The aim is to find the share of V replaced by Nb at which V (bcc) has a density of 7.26 g/cm³ to within 0.10 g/cm³, using PET-OMAD-S in UPET. The settings open to us are limited to 0, 25, 50, 75 and 100 %.

We started at 100 %, which gives 8.79 g/cm³.
Starting from an extreme setting gave a value above the target. That leaves only the settings on one side, and 50 % comes next, at 7.82 g/cm³.
Drawing a straight line through the last two results suggests about 21 %. The nearest setting we can use is 25 %, giving 7.24 g/cm³.
That falls within the tolerance, which ends the search after three runs.